Finding a crystal with a given mean nearest-neighbour distance among crystals of space group P6_3mc

The search runs over 13 crystals of space group P6_3mc. The target mean nearest-neighbour distance is 2.025 Å, within 0.030 Å. One candidate at a time gets a PBEsol calculation in Quantum ESPRESSO 7.5. Each candidate comes with a known mean atomic mass. The table shows these values.

| candidate | mean atomic mass (u) |
|---|---|
| Si2GeC3 | 27 |
| TiC | 30 |
| TiAlMoC | 46 |
| LiAlPF | 21 |
| SiC | 20 |
| VAlC2 | 25 |
| LiAlPBr | 36 |
| AlGa2P3 | 43 |
| TaSiC2 | 58 |
| KCdSb | 91 |
| MgZnCdTe3 | 97 |
| Cd4TeSe3 | 102 |
| GeC | 42 |

Here is a rule of thumb for crystals of space group P6_3mc. When the mean atomic mass is higher, the mean nearest-neighbour distance is mostly larger, too. Earlier results support this, and we use it to choose. First up is Cd4TeSe3, which gives 2.662 Å. Above target. We go to TiAlMoC, with its lower mean atomic mass of 46 u, and get 2.259 Å. The value is above the target. Next comes a crystal with a lower mean atomic mass: Si2GeC3, at 27 u. Its result is 1.896 Å. Use the last two results for a linear estimate. It gives a mean atomic mass near 34 u. The best match left is LiAlPBr, at 36 u, which gives 2.364 Å. Fit a line through the two latest results. It suggests a mean atomic mass of roughly 29 u. Among the rest, TiC is closest with 30 u. That gives 2.023 Å. This meets 2.025 Å within the tolerance. So the search has found its crystal.